The question is which of 10 crystals with the rock-salt structure has a band gap of 9.127 eV, within 0.200 eV. I calculate the band gap for one candidate at a time with PBE+D3(BJ) in CP2K.

The table below lists the formation energy of each candidate, taken from earlier calculations.

| candidate | formation energy (eV/atom) |
|---|---|
| LiF | -3.04 |
| CsH | -0.23 |
| RbH | -0.24 |
| SnP | -0.07 |
| CaSi | 0.21 |
| BP | 0.53 |
| BiSb | 0.02 |
| NaF | -2.79 |
| KF | -2.82 |
| LaAs | -1.58 |

Earlier results for crystals with the rock-salt structure show that those with a higher formation energy mostly have a smaller band gap. I use this to guide the choice of the next candidate.

For the first candidate, NaF, the result is 6.246 eV. The value is below the target. I move to LiF, whose formation energy is lower (-3.04 eV/atom), and obtain 9.181 eV. That matches the target of 9.127 eV within the tolerance, and I stop after two runs.